Our question is simple to state: what strain along [100] under uniaxial stress brings the mean nearest-neighbour distance of GaBSbAs (Pmm2) to 2.330 Å, to within 0.002 Å? Calculations with PBE in VASP 6.6.1 will tell us. Runs are available at -1.5, 0, +1.5 and +3 % and at no other settings.

Our starting point is +1.5 %, which gives 2.320 Å. Our current value is too low. Because stretching a crystal usually moves its atoms apart, the next run uses +3 %, and the result is 2.331 Å. That result is close enough to 2.330 Å, and we can stop. Exactly 2.330 Å would come at roughly +2.86 %, as interpolation between the runs shows.